The pressure is varied until the band gap of BaZr2PbO6 (Amm2) comes to 3.55 eV, within 0.01 eV. The runs use PBE in FLEUR. The structures were relaxed with a different method, r2SCAN, before these calculations. Runs can only be done at 0, 3, 6, 9 and 12 GPa.

A first run at 0 GPa gives 3.46 eV.

The first run used a setting at one end of the range, and its result was too low. Only settings on one side of it remain. The next run uses 6 GPa and gives 3.55 eV. This result is close enough to the target, so no further run is needed.